# SiC (wurtzite): setting the mean nearest-neighbour distance by strain along [11-20] under uniaxial stress

This section looks for the strain along [11-20] under uniaxial stress that brings the mean nearest-neighbour distance of SiC (wurtzite) to 1.875 Å within 0.001 Å. Each run is a PBEsol calculation in GPAW. Calculations are limited to this set: -1.5, -1, -0.5 and 0 %.

We start at 0 % and get 1.887 Å. A value that is too high has to be corrected, and because stretching a crystal usually moves its atoms apart, the correction means going to -1 %. That run gives 1.879 Å. Drawing a straight line through the last two results, the target lies near -1.50 %. The nearest available setting, -1.5 %, gives 1.875 Å. That falls within the tolerance, so the search is finished.